The task is to find which of 13 crystals of two elements has a longitudinal speed of sound of 4.47 km/s, to within 0.10 km/s. We work through the candidates one by one. The calculations use PET-OMAD-S in UPET. The table below lists the volume per atom of each candidate. These values come from earlier calculations.

```json
[
  {"candidate": "CuS2", "structure": "Pa-3", "volume per atom (Å³)": 15.5},
  {"candidate": "Nb3W", "structure": "Fm-3m", "volume per atom (Å³)": 17.0},
  {"candidate": "CdTe", "structure": "zinc blende", "volume per atom (Å³)": 34.3},
  {"candidate": "Si3Ge", "structure": "P2/m", "volume per atom (Å³)": 20.6},
  {"candidate": "Si7Sn5", "structure": "P3m1", "volume per atom (Å³)": 25.5},
  {"candidate": "W2Ge", "structure": "I4/mmm", "volume per atom (Å³)": 15.1},
  {"candidate": "ZnO", "structure": "rock salt", "volume per atom (Å³)": 9.7},
  {"candidate": "Ta3Mo4", "structure": "C2/m", "volume per atom (Å³)": 16.2},
  {"candidate": "SiGe", "structure": "R-3m", "volume per atom (Å³)": 21.2},
  {"candidate": "PdGe", "structure": "Pnma", "volume per atom (Å³)": 15.8},
  {"candidate": "In4Cu", "structure": "Ccce", "volume per atom (Å³)": 22.5},
  {"candidate": "MgBe7", "structure": "P-6m2", "volume per atom (Å³)": 9.6},
  {"candidate": "Pd3Ir", "structure": "Cu3Au type", "volume per atom (Å³)": 14.3}
]
```

The choice was guided by earlier results for crystals of two elements. In that group, those with a larger volume per atom mostly have a lower longitudinal speed of sound.

The first candidate is CdTe. Its longitudinal speed of sound comes out as 3.18 km/s. The result is below the target. The next candidate should have a smaller volume per atom. We choose In4Cu, at 22.5 Å³. It gives 2.80 km/s. With In4Cu, we got further from the target. This does not fit the rule of thumb. The volume per atom is only part of the story. The search continues. Since the result is too low, we look for a smaller volume per atom. Ta3Mo4 has 16.2 Å³. Its result is 4.96 km/s. Fitting a straight line to the last two results, we expect the target at a volume per atom of about 17.6 Å³. The best match left is Nb3W, with 17.0 Å³. This gives 4.44 km/s. This is within the tolerance. So this crystal is the one, found after four runs.